For ZrTi3N4 (C2/m), we look for the share of Ti replaced by Hf that gives a lattice parameter a of 10.376 Å within 0.040 Å. Each run is a calculation with PBE in CP2K. Only the settings 0, 33.3, 66.7 and 100 % can be used in the calculations.

Starting at 0 %, the value comes out as 10.170 Å.
An extreme setting was tried first. Its result falls short of the target, which leaves settings on one side only. Next: 33.3 %, with 10.275 Å.
According to a straight line through the last two points, the target lies at roughly 65 %. At 66.7 %, the nearest available setting, the value is 10.479 Å.
The search ends without a setting that meets the tolerance. Between the neighbouring settings 33.3 % and 66.7 % the result passes the target of 10.376 Å, yet both results lie outside the tolerance. The best available is 33.3 %, which gives 10.275 Å, and a straight-line estimate puts the target at about 50 %.